Which of 14 crystals that contain tin reaches a volume per atom of 14.50 Å³, within 1.00 Å³? To answer this, the volume per atom is computed with r2SCAN in the unnamed code for one candidate at a time. For all candidates the mean atomic mass is known in advance, as the following table shows.

\begin{tabular}{lrr}
\hline
candidate & structure & mean atomic mass (u) \\
\hline
SnSe & zinc blende & 99 \\
ZrSnTe & P4/nmm & 113 \\
SnSiO4 & Cmmm & 35 \\
SnC3 & P-4m2 & 39 \\
Cu2ZnSnSe4 & I-42m & 78 \\
CsSnBr3 & cubic perovskite & 98 \\
SnSe & wurtzite & 99 \\
Ge2Sn & P-3m1 & 88 \\
ZrSnO4 & P-4m2 & 46 \\
Sn2S3 & P-3m1 & 67 \\
SnTe & zinc blende & 123 \\
TaSn & P4/mmm & 150 \\
Sn2O & rutile & 84 \\
SnO2 & Cmce & 50 \\
\hline
\end{tabular}

The choice is guided by earlier results for crystals that contain tin, where the volume per atom is mostly larger when the mean atomic mass is higher.

1. The first calculation, for ZrSnTe, yields 24.58 Å³.
2. Since the result lies above the target, a crystal with a lower mean atomic mass is taken next: Sn2O, at 84 u, which gives 21.65 Å³.
3. This is too high, so the next candidate should have a lower mean atomic mass. The choice is Sn2S3, whose mean atomic mass is 67 u, and it gives 24.00 Å³.
4. Against the rule of thumb, the result for Sn2S3 lies further from the target than before, so the mean atomic mass does not account for everything. The search proceeds. With the last result too high, SnSiO4 is chosen next for its lower mean atomic mass of 35 u. Its calculation gives 9.85 Å³.
5. From the last two points, a linear estimate suggests a mean atomic mass of roughly 46 u. The candidate nearest to this is ZrSnO4, with 46 u, and its result is 11.43 Å³.
6. This is too low, so the next candidate should have a higher mean atomic mass. The choice is SnO2, whose mean atomic mass is 50 u, and it gives 13.89 Å³.

This crystal satisfies the target within the tolerance, which ends the search after six runs.